The question here is at which share of S replaced by Se the density of CdS (zinc blende) reaches 4.977 g/cm³, to within 0.040 g/cm³. We answer it with PBEsol calculations in VASP. The calculations can only be run at the following settings: 0, 25, 50, 75 and 100 %.

A first run at 50 % returns 5.266 g/cm³. The result lies above the target, but from a single run the right direction is unknown. A run at 25 % gives 5.060 g/cm³. Since the last step helped but did not reach the target, we take 0 %, further along, and get 4.837 g/cm³. The target of 4.977 g/cm³ falls between the results of the neighbouring settings 0 % and 25 %. Because neither result is within the tolerance and there is nothing in between to try, the search ends here. The closest result, 5.060 g/cm³, comes from 25 %. A straight-line estimate between the two gives about 16 %.

For reference, all of these runs are collected in the following table, in the order they were carried out.

```
share replaced (%),density (g/cm³)
50,5.266
25,5.060
0,4.837
```